This search looks for the biaxial strain in the (001) plane at which the in-plane stress of Si2Ge3Sn (I-4m2) equals -0.984 GPa, with a tolerance of 0.200 GPa. The calculations are done with PBEsol in GPAW. Calculations are available only at -1.5, -0.75, +0.75 and +1.5 %.

The first run, at +0.75 %, gives 0.905 GPa. It is established that more stretching needs more tensile stress. With the value so far too high, the search continues at -1.5 %. The result is -1.976 GPa. The last two runs, joined by a straight line, meet the target near -0.73 %. Of the available settings, -0.75 % is closest. It gives -0.961 GPa. This is within the tolerance, and the search ends.